Goal: a shear modulus of 173.6 GPa, with a tolerance of 5.0 GPa. Candidates: 9 crystals that contain carbon. Method: PET-OMat-S in UPET, one crystal per run.

Candidates and their formation energy, from earlier calculations:

| candidate | formation energy (eV/atom) |
|---|---|
| Zr2NbCN2 (P3m1) | -1.3462 |
| HfMoSiC (R3m) | -0.3901 |
| Si4GeC (P3m1) | 0.2886 |
| NbC (zinc blende) | 0.0283 |
| Ta2Nb3MoC6 (P3m1) | -0.4563 |
| HfNbW2C3 (R3m) | -0.3629 |
| Ta4CrC5 (R-3m) | -0.4637 |
| Ta4NbWCN5 (Pm) | -0.9321 |
| Ti2V2CN (I-4m2) | -0.7981 |

Among crystals that contain carbon, those with a higher formation energy mostly have a lower shear modulus, according to earlier results. The choice follows that.

1. The first candidate is Ta2Nb3MoC6. Its shear modulus comes out as 165.2 GPa.
2. The last result is below the target, so the search moves to a lower formation energy. Ta4CrC5, with -0.4637 eV/atom, gives 173.4 GPa.

The search ends with Ta4CrC5, at 173.4 GPa, after two runs.